# SiSn (rock salt) and the share of Sn replaced by Ge needed for a target bulk modulus

We look for the share of Sn replaced by Ge that brings the bulk modulus of SiSn (rock salt) to 71.6 GPa, within 0.8 GPa, using PBE calculations in VASP 6.6.1. We can compute the crystal only at 0, 25, 50, 75 and 100 %.

The first run, at 25 %, gives 69.9 GPa. That is too low, and one run does not show which way to go, so we try 0 %. It gives 67.3 GPa. Drawing a straight line through the two latest points puts the target near 41 %. At 50 %, the nearest setting we can use, the value is 72.0 GPa. This one is within the tolerance, and the search finishes.